# Picking one of the crystals of space group I-4m2 by its shear modulus

I searched 13 crystals of space group I-4m2 for one with a shear modulus of 13.0 GPa, allowing 2.0 GPa either way. The shear modulus of each candidate came from a separate PET-OMat-S calculation in UPET 0.3.1.

We already have the mean nearest-neighbour distance of each candidate from previous calculations. They are:

```
candidate,mean nearest-neighbour distance (Å)
CoNi2Pd,2.57
Zn3SeS2,2.39
Mg2HgTe3,2.83
ZrCoNiSi2,2.39
In3Sb2P,2.75
Al2In3P5,2.48
CaCoNiAs2,2.51
ZrMnOsMo,2.73
Hf2TiSiO8,1.79
Al3PN2,2.01
Ga2InSbAs2,2.58
AlGa2SbP2,2.45
Si6SnC7,1.92
```

For crystals of space group I-4m2, earlier results suggest a trend: the mean nearest-neighbour distance and the shear modulus tend to move in opposite directions, so those with a larger mean nearest-neighbour distance mostly have a lower shear modulus. This guides which one to pick.

1. The first candidate is Al2In3P5, and its shear modulus comes out at 37.1 GPa.
2. The value is too high. Going to a larger mean nearest-neighbour distance leads to ZrMnOsMo at 2.73 Å, which gives 60.3 GPa.
3. Against expectation, the result for ZrMnOsMo is further from the target. The mean nearest-neighbour distance is evidently not the whole story, so the search continues. To bring the value down I chose Mg2HgTe3, with a larger mean nearest-neighbour distance (2.83 Å). It gives 11.6 GPa.

This is close enough to the target of 13.0 GPa, so the search ends here, after three runs.